## Target maximum zone-centre vibration frequency for CdTe (zinc blende): search over share of Cd replaced by Zn

We search for the share of Cd replaced by Zn that brings the maximum zone-centre vibration frequency of CdTe (zinc blende) to 152 cm⁻¹, allowing 2 cm⁻¹, using PBE in VASP 6.6.1. Calculations can be done at 0, 25, 50, 75 and 100 % only, which sets the resolution of the answer.

A first run at 50 % yields 161 cm⁻¹.

This is too high, and one run does not show which way to go. A second run at 0 % gives 136 cm⁻¹.

A linear estimate from the last two runs puts the target near 32 %. We run at 25 %, the closest available setting, and obtain 153 cm⁻¹.

That meets the target of 152 cm⁻¹ within the tolerance. The search ends after three runs.